The aim is to find which of 12 crystals of space group Cm has a minimum direct gap of 1.61 eV, within 0.04 eV. The minimum direct gap is calculated with r2SCAN+D3(BJ) in VASP, one candidate at a time. Earlier calculations give the mean nearest-neighbour distance of each candidate, as listed in the following table.

| candidate | mean nearest-neighbour distance (Å) |
|---|---|
| In5BiTe9 | 2.902 |
| Y2Bi2Te3Se3 | 2.927 |
| W4TeSe4S3 | 2.473 |
| Ga3In3Te2Se4 | 2.563 |
| Bi2Te2Se | 2.888 |
| PtSn3Se2S6 | 2.518 |
| Bi3SbTeSe3S2 | 2.826 |
| W3MoTeS7 | 2.424 |
| ZrHfSe2S2 | 2.581 |
| Ga2TeSe | 2.484 |
| Ga6TeSe5 | 2.458 |
| Zr2TiSe5S | 2.576 |

In earlier results for crystals of space group Cm, those with a larger mean nearest-neighbour distance mostly had a smaller minimum direct gap. The search relies on this trend when choosing candidates. Starting with In5BiTe9, the search obtains a minimum direct gap of 0.66 eV. Because the last result is too low, the search moves to a crystal with a smaller mean nearest-neighbour distance, namely Ga6TeSe5 (2.458 Å). The result is 1.27 eV. Since the result is below the target, a crystal with a smaller mean nearest-neighbour distance is chosen next. This is W3MoTeS7, whose mean nearest-neighbour distance is 2.424 Å, and its result is 1.66 eV. The interval from 2.424 Å to 2.458 Å is where, according to the results and the guiding rule, the mean nearest-neighbour distance of the wanted crystal should lie. None of the candidates not yet computed falls inside it, and the search therefore ended without a result. Its closest approach was W3MoTeS7, at 1.66 eV.